Calculations with the unnamed plane-wave code, using PBE, are employed to determine the pressure at which the volume per atom of Ga3InSb4 (Amm2) equals 30.302 Å³ to within 0.100 Å³. Calculations are, however, available only at 0, 1, 2 and 4 GPa, so the answer must be drawn from these settings alone.

A first calculation at 4 GPa produces 29.232 Å³. 1 GPa is the setting taken next. The reasoning is straightforward: the value is at present too low, and pressure lowers the volume per atom. At 1 GPa the calculation gives 30.922 Å³. Drawing a straight line through the two most recent results, one expects the target at roughly 2.1 GPa. At 2 GPa, the nearest available setting, the value is 30.299 Å³. The target of 30.302 Å³ is reached at 2 GPa, with a value of 30.299 Å³, after three runs.